Among 11 crystals that contain cobalt, which one reaches a density of 6.037 g/cm³ within 0.100 g/cm³? The density is calculated for a single candidate at a time, using PET-OMat-S in UPET. Each candidate comes with a known mean atomic mass, as listed below.

```
candidate	mean atomic mass (u)
CoNi2TeO6 (R3)	40
Mn3Fe7Co4 (P4/mmm)	57
CoCuSn2 (P-6m2)	90
VCo2Ni2Mo (C2)	64
MgCo2 (P6_3/mmc)	47
Nb3Co (Pm-3n)	84
Ga2Co3Ge2 (Immm)	66
Y2Zn4CoPb4 (Pmm2)	121
CoCu4AgSn2 (R3m)	82
FeCo2Ni2Ru (Pm)	65
MnCoB (Pnma)	42
```

To choose the next candidate, we rely on a trend seen in earlier results for crystals that contain cobalt: a higher mean atomic mass mostly comes with a higher density. Starting with Mn3Fe7Co4, we get 8.284 g/cm³. The value is too high. CoNi2TeO6 has a lower mean atomic mass, namely 40 u, so it comes next, giving 6.117 g/cm³. This crystal meets the target of 6.037 g/cm³ within the tolerance, which ends the search after two runs.